Searching crystals of two elements for a wanted bulk modulus

The goal is a bulk modulus of 59.3 GPa, within 9.0 GPa. The candidates are 11 crystals of two elements. We compute them one by one using r2SCAN in the unnamed code. From earlier calculations, we already know the volume per atom of each candidate. Here they are.

| candidate | volume per atom (Å³) |
|---|---|
| AgBr (zinc blende) | 30.45 |
| TiMo2 (CdI2 type) | 15.72 |
| TaW2 (I4/mmm) | 16.49 |
| CaAl2 (cubic Laves) | 21.21 |
| ScSe (NiAs type) | 20.65 |
| RuGe (CsCl type) | 13.62 |
| ZnTe (rock salt) | 23.50 |
| Rh3Mo (Cu3Au type) | 14.04 |
| In2Ru (Fddd) | 18.30 |
| PdPb (NiAs type) | 22.02 |
| Th5Sn3 (P6_3/mcm) | 31.34 |

Earlier results give us a hint for crystals of two elements. Those with a larger volume per atom mostly have a lower bulk modulus. We let this guide the choice.

Take AgBr first. It gives 32.1 GPa. The value is below the target. Next comes a crystal with a smaller volume per atom: ZnTe, at 23.50 Å³. Its result is 61.3 GPa. That result falls inside the tolerance. The search ends here with this crystal, after two runs.